Using PBE+D3(BJ) in Quantum ESPRESSO, we calculate the volume per atom of PbF4 (I4/mmm) at several settings of the pressure, looking for the one that gives 14.37 Å³ within 0.10 Å³. Runs are available at 0, 2, 4 and 8 GPa and at no other settings.

We start at 0 GPa and get 15.42 Å³. The value so far is too high. We know that pressure lowers the volume per atom, so the next setting to try is 4 GPa. It gives 13.71 Å³. The straight line through our last two points crosses the target near 2.5 GPa. Running at 2 GPa, the closest setting, gives 14.36 Å³. This is close enough: 2 GPa gives 14.36 Å³, so the target of 14.37 Å³ is met after three runs.